The aim here is to find the volume per atom at which La (fcc) attains a pressure of -1.7 GPa, to within 0.2 GPa. The pressure is computed with revPBE in VASP. It should be kept in mind that the calculations were restricted to 34.017, 37.11, 40.202, 41.749 and 43.295 Å³.

A first calculation at 37.11 Å³ gives a value of 1.0 GPa. The current value is too high, and the physics offers a clear guide here: a smaller volume means a higher pressure. Following this, the search turns to 40.202 Å³, where the value is -0.9 GPa. Fitting a straight line to the last two results gives an estimate of about 41.5 Å³. The nearest available choice is 41.749 Å³, where the calculation returns -1.7 GPa. This meets the target of -1.7 GPa within the tolerance, which concludes the search after three runs.

All runs mentioned in this section appear in the table below, listed chronologically.

| volume per atom (Å³) | pressure (GPa) |
|---|---|
| 37.11 | 1.0 |
| 40.202 | -0.9 |
| 41.749 | -1.7 |